The minimum direct gap of crystals that contain cadmium and the search for a target value

We want to find which of 11 crystals that contain cadmium has a minimum direct gap of 1.5 eV, within 0.1 eV. We calculate the minimum direct gap for one candidate at a time with PBE in Elk 10.4.9. Before these calculations, we relax the crystal structures with PBEsol. For every candidate, the mean atomic mass is already known. The table shows these values.

\begin{tabular}{lr}
\hline
candidate & mean atomic mass (u) \\
\hline
CdSiAs2 (I-42d) & 72.6 \\
CdSnO2 (I4mm) & 65.8 \\
MgZnCdTe3 (P3m1) & 97.5 \\
CdS (NiAs type) & 72.2 \\
Cd3HgSe2S2 (Pmm2) & 95.0 \\
MgCdSeS (P3m1) & 61.9 \\
CdZnS2 (P-4m2) & 60.5 \\
MgZnCdS3 (P3m1) & 49.7 \\
Cd2TeSe (P-4m2) & 107.8 \\
CsCdF3 (cubic perovskite) & 60.5 \\
MgCdSe2 (P3m1) & 73.7 \\
\hline
\end{tabular}

Earlier results show a trend for crystals that contain cadmium. When their mean atomic mass is higher, their minimum direct gap is mostly smaller, so I let this guide the choice.

The first candidate is MgZnCdS3, and its minimum direct gap is 1.8 eV.

Because the result is too high, we move to a higher mean atomic mass and choose CdZnS2 (60.5 u). Its result is 1.5 eV.

The result falls within the tolerance, so this is the crystal the search is after.